For 9 crystals with the zinc-blende structure, the aim is to find one with a bulk modulus of 215.1 GPa (tolerance 4.0 GPa). The bulk modulus was obtained one candidate at a time, using PBE in VASP 6.6.1.

From earlier calculations, mean nearest-neighbour distance is available for every candidate and is given in the table below.

| candidate | mean nearest-neighbour distance (Å) |
|---|---|
| GaBi | 2.79 |
| SiC | 1.90 |
| ScN | 2.12 |
| PtSi | 2.35 |
| HgTe | 2.88 |
| YTe | 2.97 |
| MgO | 2.00 |
| TlSe | 2.92 |
| InP | 2.58 |

For crystals with the zinc-blende structure, earlier results show that a larger mean nearest-neighbour distance mostly goes with a lower bulk modulus. This was used to guide the choice.

The search begins with HgTe. Its bulk modulus comes out as 34.2 GPa. The value is too low. A candidate with a smaller mean nearest-neighbour distance, SiC at 1.90 Å, was calculated next and yields 212.4 GPa. This crystal meets the tolerance and is the one that was looked for.